### The strain along [111] under uniaxial stress that gives Li2InPd (F-43m) a chosen Fermi velocity

Here, PBEsol calculations in FLEUR MaX-R8.1 locate the strain along [111] under uniaxial stress that gives Li2InPd (F-43m) a Fermi velocity of 8.715 ×10⁵ m/s to within 0.005 ×10⁵ m/s. Before these calculations, a relaxation with PBE fixed the crystal structures. Runs are possible at -2, -1, 0, +1 and +2 % only.

The initial setting is 0 %, and the result is 8.674 ×10⁵ m/s.

Too low so far. Since one run cannot show the direction, the search tries −1 % next, which gives 8.697 ×10⁵ m/s.

The last two runs, joined by a straight line, point to about −1.8 %. The search takes −2 %, the nearest available, and obtains 8.715 ×10⁵ m/s.

This result is close enough to 8.715 ×10⁵ m/s, and the search ends after three runs.

For reference, the table lists each run in the order in which it was performed.

```
strain (%)	mean Fermi velocity (×10⁵ m/s)
0	8.674
-1	8.697
-2	8.715
```